At what pressure does LiZnP (half-Heusler) have a change in volume per atom of -9.0 %, within 0.4 %? This is determined by calculation, using LDA in ABINIT. Calculations can only be run at the following settings: 3, 6, 9 and 12 GPa.

A first calculation at 6 GPa yields -6.6 %.
This is too high, and a single run does not show which way to go, so a second run was made at 9 GPa. It gives -9.1 %.
That lies within tolerance, and no further runs are needed.
By interpolation between the runs, the value would be exactly -9.0 % at roughly 8.88 GPa.